Here we're looking for the strain along [100] under uniaxial stress that gives MnPtTe2 (Pmma) a maximum atomic spin moment of 3.265 μB, within 0.007 μB. The calculations are done with PBE in FLEUR. All structures had already been relaxed with PBEsol before these calculations. We can only run it at -1, 0, +1 and +2 %, so those are the settings to pick from.

Our first run is at 0 %, and it comes out at 3.179 μB. We're under the target. To see which way things go, we try +2 %, and that gives 3.268 μB. This is close enough to 3.265 μB, within the tolerance, so the search is done after two runs.